This section follows a search for the share of Ca replaced by Cd at which the entropy at 298 K of CaF2 (fluorite) equals 25.72 J/(K·mol of atoms) within 0.20 J/(K·mol of atoms), using r2SCAN in VASP. It is worth keeping in mind that the runs are limited to a fixed set of settings, namely 0, 25, 50, 75 and 100 %.

We start at 100 % and obtain 26.66 J/(K·mol of atoms). Since the first run, made at the end of the range, gave a value that was too high, every setting that could lower it lies on the same side. We take 75 % next and find 25.64 J/(K·mol of atoms). With this value inside the tolerance, the search is complete after two runs.